# On the biaxial strain in the (0001) plane required for a specified in-plane stress in Al4In4Sb3AsP4 (R3m)

At which biaxial strain in the (0001) plane does the in-plane stress of Al4In4Sb3AsP4 (R3m) come to 0.902 GPa, within a tolerance of 0.100 GPa? Calculations with PBE, carried out in the unnamed code, are used to answer this. Runs were possible at -1, -0.5, +0.5 and +1 % only, and the discussion below is confined to these settings.

Beginning at +0.5 %, the first run returns 0.604 GPa. At +1 %, the calculation gives 1.185 GPa. This setting was selected because the preceding value was too low and because more stretching needs more tensile stress. The search ends without a setting that meets the tolerance. The settings +0.5 % and +1 % are adjacent, and their results enclose the target of 0.902 GPa, but both lie outside the permitted deviation. The closest result is that of +1 %, namely 1.185 GPa. Interpolating linearly between the two gives an estimate of about +0.76 %.